The aim is to find, among 12 crystals of space group P-6m2 that contain oxygen, one with an effective electron mass of 0.532 mₑ within 0.020 mₑ. Candidates are calculated one after the other with PBE in SIESTA. Values of the minimum direct gap for all candidates were available from earlier calculations and are collected below.

```
candidate  minimum direct gap (eV)
AlGaIn2O6                      1.7
KCdCO3F                        1.9
CaZnO2                         1.2
LuYSc2O6                       3.0
MgSc2PbO6                      0.9
ScGaIn2O6                      1.7
KCaCO3F                        4.5
NaZnCO3F                       2.0
Y2AlGaO6                       3.0
KPbCO3F                        3.7
Al2CuAuO4                      2.1
Sc2AlGaO6                      3.1
```

The choice is guided by earlier results for crystals of space group P-6m2 that contain oxygen, in which a larger minimum direct gap mostly coincides with a larger effective electron mass.

1. The first candidate is AlGaIn2O6, with an effective electron mass of 0.209 mₑ.
2. The value is too low, so we turn to Sc2AlGaO6, whose minimum direct gap is larger at 3.1 eV. Its result is 0.544 mₑ.

This result lies within the tolerance, so this crystal is the one looked for.